Search over pressure for a chosen lattice parameter a of Cu5W (P6_322)

The question is which pressure brings the lattice parameter a of Cu5W (P6_322) to 4.388 Å, within 0.006 Å. Each run uses EAM in LAMMPS 22 Jul 2025. Available settings for runs: 0, 3, 6, 9 and 12 GPa, and none in between.

At 9 GPa, the result is 4.408 Å. It is known that pressure usually shortens the lattice parameters. With the current value too high, the next setting is 12 GPa, giving 4.386 Å. That meets the target of 4.388 Å within tolerance. The search stops here, after two runs.